The question was at which biaxial strain in the (0001) plane the volume per atom of Hg2SeS (P3m1) reached 26.0 Å³, within 0.1 Å³. I answered it with calculations using PBEsol in the unnamed code. I was limited to runs at -3.6, -2.4, -1.2 and 0 %, so no intermediate settings were tried.

The starting point was 0 %, and the run there gave 27.1 Å³. With the result too high, I used the fact that stretching a crystal usually gives it more volume to pick the side of the next step. -2.4 % gave 26.4 Å³. From a linear estimate based on the last two runs, the target lay at about -3.8 %. I used -3.6 %, the nearest setting available, and got 26.0 Å³. The result was within the tolerance, which ended the search after three runs.